I look among 11 films that contain zinc for one with an ionisation energy of 5.751 eV, to within 0.030 eV. Each candidate is calculated in turn with PBEsol in VASP. I did not relax the structures with the method used for these numbers. They were relaxed with PBE first. Earlier calculations give the following band gap for the candidates:

| candidate | crystal structure | film | band gap (eV) |
|---|---|---|---|
| ZnSiAsP(11-20) | R3m | 3.9 Å | 0.481 |
| Zn3TeSeS(11-20) | P3m1 | 8.2 Å | 1.742 |
| ZnSe(10-10) | wurtzite | 14.0 Å | 1.464 |
| ZnBe3TeSe2S(010) | Cm | 3.8 Å | 1.737 |
| MgZn2O3(110) | Cmc2_1 | 9.7 Å | 1.787 |
| MgZnSe2(11-20) | P3m1 | 8.3 Å | 2.293 |
| ZnCdTeSe(11-20) | R3m | 8.8 Å | 1.409 |
| Zn4CdTe5(100) | I-4m2 | 6.6 Å | 1.541 |
| ZnCdHgTe3(010) | Cm | 6.9 Å | 1.194 |
| Zn3Te2S(100) | I-4m2 | 4.2 Å | 1.753 |
| ZnS(11-20) | R3m | 7.7 Å | 2.485 |

I go by a trend from earlier results for films that contain zinc: the ones with a larger band gap mostly also have a higher ionisation energy.

I begin with ZnS(11-20) and get 6.185 eV.

Too high. I switch to a smaller band gap, choosing MgZn2O3(110) at 1.787 eV: 5.748 eV.

That is the one. I stop here.